The question is which of 14 crystals of space group Imm2 that contain arsenic has a volume per atom of 26.7 Å³, within 0.6 Å³. The volume per atom is calculated with r2SCAN in the unnamed plane-wave code, one candidate at a time.

Known mean atomic masses of the candidates:

| candidate | mean atomic mass (u) |
|---|---|
| Sr2Ca2As2O | 60 |
| Ga2In3As2P3 | 73 |
| Al2GaAs3 | 58 |
| Al3Sb2As | 67 |
| Al2GaAsN2 | 38 |
| GaIn2AsN2 | 67 |
| Al3As2P | 44 |
| InAsTeS2 | 76 |
| GaIn2AsP2 | 73 |
| In2BSb2As | 93 |
| Ga5SbAs4 | 77 |
| AlGa2AsN2 | 45 |
| Al3AsP2 | 36 |
| In3SbAsP | 95 |

For crystals of space group Imm2 that contain arsenic, earlier results link the mean atomic mass to the volume per atom. A higher mean atomic mass mostly means a larger volume per atom. Candidates are chosen accordingly.

The first candidate is Al2GaAs3. Its volume per atom comes out as 22.9 Å³. Since the value is too low, Ga2In3As2P3 follows. Its mean atomic mass of 73 u is higher. The calculation gives 24.5 Å³. The result falls short. The search moves to a higher mean atomic mass. The candidate is Ga5SbAs4, at 77 u. The result is 23.9 Å³. The result for Ga5SbAs4 moved away from the target. This goes against the rule of thumb. The mean atomic mass is not all that counts. Since the value is too low, In2BSb2As follows. Its mean atomic mass of 93 u is higher. The calculation gives 26.6 Å³. This crystal matches the target of 26.7 Å³. The search is complete after four runs.